# Candidates from crystals that contain oxygen with a required density

We look for a crystal among 13 crystals that contain oxygen whose density is 6.62 g/cm³, to within 0.20 g/cm³. Each candidate is calculated in turn with vdW-DF-cx, using VASP 6.6.1.

To guide the choice, the table below gives the known mean atomic mass of every candidate.

```
candidate         structure  mean atomic mass (u)
MgGeO3                 Cmcm                    29
SrTiSeO2               Pmm2                    49
CoPtO2                 R-3m                    72
CO2                P4_2/mnm                    15
ScAuO2                 R-3m                    68
Ca2TaInO6            P4/mmm                    47
ZnO               rock salt                    41
CaTiO3     cubic perovskite                    27
SrTiO3     cubic perovskite                    37
ZrHfO4                I-4m2                    56
MgCu3O4               P-43m                    35
GeSnO3     cubic perovskite                    48
TiSnSeO2               Pmm2                    56
```

For crystals that contain oxygen, previous results indicate that the density is mostly higher where the mean atomic mass is higher. This trend is used to choose candidates.

Starting with GeSnO3, we obtain a density of 6.13 g/cm³. To bring the value up, we go to a higher mean atomic mass. The candidate SrTiSeO2, at 49 u, gives 4.68 g/cm³. The step to SrTiSeO2 increased the distance to the target. Clearly the mean atomic mass does not account for everything, so we continue. Since the value is too low, the next candidate is ScAuO2, with a higher mean atomic mass of 68 u. Its result is 8.31 g/cm³. The result lies above the target. We therefore move to a lower mean atomic mass and calculate ZrHfO4 (56 u), which yields 6.56 g/cm³. This is the crystal that was looked for, so the search ends here.